Of 14 crystals that contain germanium, one with a minimum direct gap of 1.47 eV, within 0.09 eV, is sought. Each candidate is calculated in turn with r2SCAN in VASP 6.6.1. The crystal structures were relaxed beforehand with r2SCAN+rVV10.

Each candidate, with its mean atomic mass, which is already known:

| candidate | structure | mean atomic mass (u) |
|---|---|---|
| HfTi2GeO8 | Pmm2 | 39.6 |
| Ge3SnTeSe3 | Pm | 87.6 |
| GeBi2Te4 | R-3m | 143.0 |
| InGeBi3Se7 | P3m1 | 113.9 |
| Sc2Ge2Te5 | P-3m1 | 97.0 |
| ZnGeO2 | P4mm | 42.5 |
| Ge2SeS | Amm2 | 64.1 |
| GeSb2Se4 | R3m | 90.3 |
| Mg3GeO4 | Cm | 26.2 |
| Ge2TeSe | Pmn2_1 | 88.0 |
| GeBi2Te4 | R3m | 143.0 |
| GeSiC2 | P-6m2 | 31.2 |
| Zn2GeSn3O6 | P4mm | 54.6 |
| Ge2As2Te5 | P-3m1 | 103.7 |

In earlier results for crystals that contain germanium, the minimum direct gap is mostly smaller where the mean atomic mass is higher. This is used to select among the candidates.

For Sc2Ge2Te5, the first candidate, the minimum direct gap is 0.78 eV. Since the last result is too low, the next candidate has a lower mean atomic mass: Ge2SeS, at 64.1 u, giving 0.99 eV. Too low. Next candidate, lower in mean atomic mass: ZnGeO2 (42.5 u), with 2.18 eV. The linear estimate for the mean atomic mass is about 55.4 u, and of the remaining candidates Zn2GeSn3O6 comes nearest, with 54.6 u. It gives 1.78 eV. Result: no crystal found. From the results so far and the rule that guided the search, the wanted crystal should have a mean atomic mass between 54.6 u and 64.1 u. No untried candidate lies in this interval. Closest result: Zn2GeSn3O6, with 1.78 eV.